The question here is at which pressure the band gap of GeSn3O4 (Cm) reaches 1.541 eV, within 0.010 eV. We answer it with r2SCAN calculations in VASP. Structure relaxation was done in an earlier step, using rVV10. The set of settings that can be run is fixed to 0, 1, 2 and 3 GPa.

At 0 GPa, the first calculation comes out at 1.702 eV. With the first run at the end of the range already too high, every remaining candidate lies on one side. The workflow picks 2 GPa and obtains 1.539 eV. This meets the target within the tolerance. The search took two runs in total. Exactly 1.541 eV would correspond to about 1.98 GPa, going by interpolation between the runs.